Ta3Br8 (single layer): adjusting share of Br replaced by Cl to reach a chosen formation energy

At which share of Br replaced by Cl does the formation energy of Ta3Br8 (single layer) come to -1.2765 eV/atom, within 0.0100 eV/atom? We answer this with PBEsol runs in Quantum ESPRESSO. We can run the calculations only at 0, 25, 50, 87.5 and 100 %.

We start at 0 % and get -1.0214 eV/atom. The first run sits at an end of the available settings and comes out too high. That leaves settings on one side only. Next is 50 %, which gives -1.1671 eV/atom. A straight line through the last two runs reaches the target at about 88 %. The nearest available setting is 87.5 %, and it gives -1.2790 eV/atom. That lies close enough to -1.2765 eV/atom, and the search ends after three runs.

Here are the runs from this entry, in the order they ran.

| share replaced (%) | formation energy (eV/atom) |
|---|---|
| 0 | -1.0214 |
| 50 | -1.1671 |
| 87.5 | -1.2790 |